### Screening crystals of space group R-3m by band gap

We set out to find which of 8 crystals of space group R-3m has a band gap of 5.5 eV, within 0.2 eV, calculating the band gap with HSE06@PBE in GPAW for one candidate at a time. Before these calculations, the crystal structures had been relaxed with PBE. The table below gives the mean atomic mass of each candidate, which was known before the search began.

```
candidate	mean atomic mass (u)
Al3NO3	20.42
Cs2HF	71.46
K5AuSb2	79.50
Na5AuSb2	69.43
NaLiSb2F12	31.34
Ca2TeO	55.94
Rb5AuSb2	108.48
K2BrCl	48.39
```

Within crystals of space group R-3m, earlier results show the mean atomic mass and the band gap moving in opposite directions for the most part, with a higher mean atomic mass mostly meaning a smaller band gap, and this informed the order of the search.

For K5AuSb2, the first candidate, the band gap turned out to be 1.4 eV. The result was too low. We therefore chose a candidate with a lower mean atomic mass, NaLiSb2F12 with 31.34 u, and obtained 7.2 eV. Following a straight line through the previous two results, we looked for a mean atomic mass near 45.46 u. The best match left was K2BrCl, with 48.39 u, and it gave 5.6 eV. With this result the sought crystal had been found, and no further candidates were examined.